Biaxial strain in the (0001) plane as a route to a target band gap in Zn2HgS3 (P3m1)

The question here is the biaxial strain in the (0001) plane at which Zn2HgS3 (P3m1) attains a band gap of 0.44 eV, within 0.01 eV, and it is answered by calculations with LDA in SIESTA 5.4.2. Before these calculations, the structures were relaxed with another method, r2SCAN. Runs could be performed at -1, -0.5, 0, +0.5 and +1 % and at no other settings.

The first run, at 0 %, gives 0.39 eV.
The value falls short of the target, and with only one run the direction is unknown. A second run at +0.5 % gives 0.42 eV.
On a straight line through the two latest results, the target falls at about +0.83 %, and the run at +1 %, the nearest available setting, gives 0.44 eV.
That result is within the tolerance, and no further runs were needed.

Below, each of the runs described in this section is listed in the order in which it was made.

| strain (%) | band gap (eV) |
|---|---|
| 0 | 0.39 |
| 0.5 | 0.42 |
| 1 | 0.44 |